For CaSi2 (R-3m), we look for the pressure at which the product of resistivity and mean free path equals 36.2 ×10⁻¹⁶ Ω m² to within 0.1 ×10⁻¹⁶ Ω m². Each run uses PBEsol in VASP. We can run the calculation at 0, 1, 2 and 4 GPa, but not at any other setting.

At 0 GPa, the first result is 37.7 ×10⁻¹⁶ Ω m². Run one was made at the edge of the available settings. Its value was too high, which leaves settings on one side only. Setting 1 GPa comes next and gives 37.1 ×10⁻¹⁶ Ω m². From the last two runs, a linear estimate gives 2.5 GPa. At 2 GPa, the closest available setting, the result is 36.6 ×10⁻¹⁶ Ω m². The value moved toward the target without reaching it. At 4 GPa, further on, the result is 36.2 ×10⁻¹⁶ Ω m². This is within the tolerance, so the search stops here.